The question is which of 16 point defects in crystals that contain antimony has a defect formation energy of -0.434 eV, within 0.100 eV. The defect formation energy is calculated with PBEsol in VASP 6.6.1, one candidate at a time. Previous calculations have already provided the maximum shift of a host atom of all candidates, as shown here:

```
candidate     crystal structure                                                                 defect  max. shift of a host atom (Å)
GaIn3Sb4                    R3m                             In vacancy (site 1 of 3), cell of 31 atoms                          0.531
Bi2Sb2Te5S                    –                      Te vacancy (site 3 of 5), sheet, cell of 19 atoms                          0.182
AlInSbP                    Pmm2                                           Al vacancy, cell of 31 atoms                          0.568
In3SbP2                    P3m1                                     P-on-Sb antisite, cell of 24 atoms                          0.220
BiSb3Te3S3                    –                S-on-Te antisite (site 1 of 3), sheet, cell of 20 atoms                          0.078
TiGeSb                   P4/nmm                                           Sb vacancy, cell of 23 atoms                          0.062
Li3Sb                     Fm-3m                                       H interstitial, cell of 33 atoms                          0.420
Al3Ga2Sb4P                  R3m                   Sb vacancy (next to 1 Al and 3 Ga), cell of 29 atoms                          0.798
Sb4Te5Se                      –                      Te vacancy (site 1 of 3), sheet, cell of 19 atoms                          0.351
Al3Ga2Sb2As3                R3m            Al-on-Sb antisite (next to 3 Al and 1 Ga), cell of 30 atoms                          0.145
Al3SbAs2                  I-4m2                                           As vacancy, cell of 29 atoms                          0.500
Ta2NbSbO10                   Cm                                       O interstitial, cell of 29 atoms                          0.659
MgCuSb                    I-4m2  Cu vacancy, −1.5% biaxial strain in the (001) plane, cell of 23 atoms                          0.231
Al5GaSb6                     Pm                             Sb vacancy (site 5 of 6), cell of 23 atoms                          0.776
GaInSb2                   P-4m2                                       F interstitial, cell of 33 atoms                          0.038
Al6Sb5As                     Pm                             Sb vacancy (site 4 of 5), cell of 23 atoms                          0.892
```

Looking at earlier results for point defects in crystals that contain antimony, the ones with a larger maximum shift of a host atom mostly show a higher defect formation energy, so the maximum shift of a host atom serves as a guide in the choice.

1. The first candidate is the Al vacancy in AlInSbP, and its defect formation energy comes out at 2.655 eV.
2. To bring the value down, the next candidate needs a smaller maximum shift of a host atom. That is the F interstitial in GaInSb2, with 0.038 Å, which gives -2.002 eV.
3. A linear estimate from the last two results suggests a maximum shift of a host atom of about 0.216 Å. Among those left, the P-on-Sb antisite in In3SbP2 is closest with 0.220 Å. Its result is -0.433 eV.

The answer is the P-on-Sb antisite in In3SbP2, with -0.433 eV, found after three runs.